# Choosing the share of Se replaced by P at which LaSe (rock salt) attains a required transverse speed of sound

For LaSe (rock salt), which share of Se replaced by P gives a transverse speed of sound of 2.813 km/s, within 0.030 km/s? We answer this with calculations in Quantum ESPRESSO, using PBEsol. A run may be requested at 0, 25, 50, 75 and 100 %, but not at any other setting.

Starting at 25 %, we obtain 2.554 km/s. That is too low, and one run does not show which way to go, so a second run is made at 0 %. It gives 2.303 km/s. The last two points, joined by a straight line, reach the target at about 51 %. The closest available setting, 50 %, gives 2.727 km/s.

The last step went the right way but not far enough, so the next run is at 100 %, further on. It gives 2.954 km/s. A straight line through the last two runs reaches the target at about 69 %. The nearest available setting is 75 %, which gives 2.872 km/s. No available setting meets the tolerance. The neighbouring settings 50 % and 75 % give results on either side of 2.813 km/s, and the closest is 75 %, at 2.872 km/s. Interpolating linearly between them, the target would be reached at roughly 65 %.